**Band gap among crystals that contain sulfur**

Target: a band gap of 0.59 eV, within 0.10 eV. Candidates: 15 crystals that contain sulfur. Method: SCAN in GPAW, one calculation at a time.

Candidates and their known mean atomic mass:

| candidate | mean atomic mass (u) |
|---|---|
| ZnCd3S4 (P-43m) | 66.36 |
| Li3NbS4 (P-43m) | 30.25 |
| KS (P-62m) | 35.58 |
| SrS (rock salt) | 59.84 |
| Li4SeS (P4/mmm) | 23.13 |
| GeS (rock salt) | 52.34 |
| K3SF (Pm-3m) | 33.67 |
| MgCdS2 (P-4m2) | 50.21 |
| LiGaS2 (R-3m) | 35.20 |
| Mg5Zn3TeSeS6 (Cm) | 44.79 |
| LiScS2 (R-3m) | 29.00 |
| ScCuS2 (P3m1) | 43.16 |
| Be4SeS3 (P-43m) | 26.40 |
| NbAg3S4 (P-43m) | 68.09 |
| PbS (rock salt) | 119.63 |

Earlier results for crystals that contain sulfur show a trend. Those with a higher mean atomic mass mostly have a smaller band gap. This guides the choice. First candidate: ZnCd3S4, giving 1.67 eV. Too high. Next comes a crystal with a higher mean atomic mass, NbAg3S4 (68.09 u). Result: 1.86 eV. The result for NbAg3S4 moved away from the target. This goes against the rule of thumb. So the mean atomic mass is not all that counts. The search goes on. Since the result is too high, the next candidate has a higher mean atomic mass. This is PbS, with 119.63 u. Its result: 0.59 eV. This crystal matches the target 0.59 eV. The search stops after three runs.